Among 12 crystals of space group P1, we look for a transverse speed of sound of 2.633 km/s within 0.070 km/s, calculating one candidate after another with PET-MAD-S 1.6 in UPET.

Known values of the mean nearest-neighbour distance, from earlier calculations, are as follows:

```
candidate	mean nearest-neighbour distance (Å)
AlGaIn6P8	2.4611
Be2SiSnSb2As2	2.3725
AlIn5SbAs3PN	2.3698
ZnAg2GeTe2Se2	2.5292
AlGaCu2SeS3	2.2946
Be2SiSnSbAs3	2.3436
Sc4AlGa2BN8	1.8703
ZrZnCu2Se3S	2.3568
AlIn5SbAs3P2	2.5339
Si3Ge5SnPb	2.4628
ZrW3O8	2.0152
ScGa4In3N8	1.9982
```

For crystals of space group P1, earlier results link a larger mean nearest-neighbour distance to a lower transverse speed of sound in most cases. Candidates are picked with this in mind. The calculation for Be2SiSnSbAs3, the first candidate, yields a transverse speed of sound of 3.036 km/s. To bring the value down, the next candidate has a larger mean nearest-neighbour distance. This is AlGaIn6P8 at 2.4611 Å, giving 2.781 km/s. A straight line through the last two results puts the target at a mean nearest-neighbour distance of about 2.5293 Å. Of the remaining candidates, ZnAg2GeTe2Se2 comes nearest (2.5292 Å), and it gives 1.624 km/s. A linear estimate from the last two results gives a mean nearest-neighbour distance of about 2.4698 Å. The closest remaining candidate is Si3Ge5SnPb, at 2.4628 Å, which yields 2.678 km/s. This crystal falls within the tolerance and is therefore the match. The search took four runs.